The task is to find the biaxial strain in the (001) plane at which ZrHfTi2O8 (Pmmm) has an in-plane stress of -5.13 GPa, to within 1.00 GPa, using calculations with PBE in the unnamed code. Keep in mind that runs are available only at -2, -1, +1 and +2 %, so the answer has to be one of these values.

We begin with a run at +1 %, which gives 5.12 GPa.

Since the value is too high and more stretching needs more tensile stress, there is no need to test settings on the other side. The next run, at -2 %, produces -11.95 GPa.

A straight line through the last two runs reaches the target at about -0.8 %. The nearest available setting is -1 %, and it gives -5.67 GPa.

Since the value now falls within the tolerance, no further runs are needed, and the search finishes after three runs.

The table below lists every run described above, in the order in which it was carried out.

```
strain (%)  in-plane stress (GPa)
1                            5.12
-2                         -11.95
-1                          -5.67
```